Which of 12 crystals that contain oxygen has a minimum direct gap of 3.04 eV, within 0.20 eV? We calculated the minimum direct gap for one candidate at a time with HSE06 in VASP. Relaxation of the structures had been done with PBE+D3(BJ) ahead of these runs. The mean atomic mass is already known for each candidate:

| candidate | structure | mean atomic mass (u) |
|---|---|---|
| CeZrS2O2 | R3m | 54.58 |
| ScInO3 | P3m1 | 41.55 |
| KBiO2 | P4mm | 70.02 |
| ScAlO3 | P3m1 | 23.99 |
| MgGeO3 | P4mm | 28.99 |
| Zn3CdSn2O6 | Pmm2 | 53.50 |
| TaMo2SbO11 | R3m | 44.71 |
| ZnCdSn2O4 | P4/nmm | 59.90 |
| KNbSb2O6 | P4mm | 47.15 |
| ZrP2H2O6 | P-3m1 | 22.83 |
| ZnSn3O4 | P4mm | 60.69 |
| AgBiO2 | P4mm | 87.21 |

The choice is guided by earlier results for crystals that contain oxygen: in these, a higher mean atomic mass usually comes with a smaller minimum direct gap.

1. The first candidate is ScAlO3, with a minimum direct gap of 5.25 eV.
2. Above the target, hence a higher mean atomic mass: Zn3CdSn2O6, with 53.50 u, gives 0.95 eV.
3. Linearly, the target should lie at a mean atomic mass of about 39.16 u. The nearest remaining crystal is ScInO3 (41.55 u), which gives 2.45 eV.
4. Since the value falls short, we chose MgGeO3, with a lower mean atomic mass of 28.99 u, and obtained 4.11 eV.

The closest result was 2.45 eV, obtained for ScInO3. That is not close enough, as the results and the guiding rule indicate a mean atomic mass between 28.99 u and 41.55 u, and no candidate left untried lies in that range. The search therefore closes without a result.